This search looks for the share of Ti replaced by Sn at which ZrTiO4 (Pmma) reaches a volume per atom of 12.47 Å³, within 0.04 Å³. I ran the calculations with r2SCAN in the unnamed code. I can only run calculations at the following settings: 0, 25, 50, 75 and 100 %.

At 0 %, the first result was 11.69 Å³. I started at the end of the available range and got a value that was too low. That leaves only the settings on one side, and I continued with 50 %, which gave 12.10 Å³. The linear estimate from the two latest runs is 95 %. Taking the nearest setting, 100 %, I obtained 12.50 Å³. The result lies within the tolerance of the target, so no further runs are needed.